Which of 10 crystals of space group P2_1 attains a formation energy of -1.321 eV/atom, within a tolerance of 0.009 eV/atom? Candidates are calculated in turn, at the rev-vdW-DF2 level in VASP 6.6.1.

For each candidate the volume per atom has been computed before, and the results are set out here.

\begin{tabular}{lr}
\hline
candidate & volume per atom (Å³) \\
\hline
GaAsP2Se6 & 24.689 \\
Pd2TeSe3 & 21.226 \\
GaAsP2Te6 & 29.135 \\
Ge4Se3S & 22.803 \\
GeSn3O4 & 18.238 \\
PdPtSe3S & 21.710 \\
PdPtSe2S2 & 20.980 \\
Pd2Se3S & 20.617 \\
GaAsP2S6 & 22.174 \\
PdPtTeSe3 & 22.792 \\
\hline
\end{tabular}

The choice is guided by earlier results for crystals of space group P2_1, in which the formation energy is mostly higher where the volume per atom is larger.

For PdPtSe2S2, the first crystal calculated, the formation energy is -0.303 eV/atom. The next candidate, GeSn3O4, has a smaller volume per atom, namely 18.238 Å³, since the last result was too high. Its value is -1.327 eV/atom. This crystal therefore meets the requirement, and the search is complete.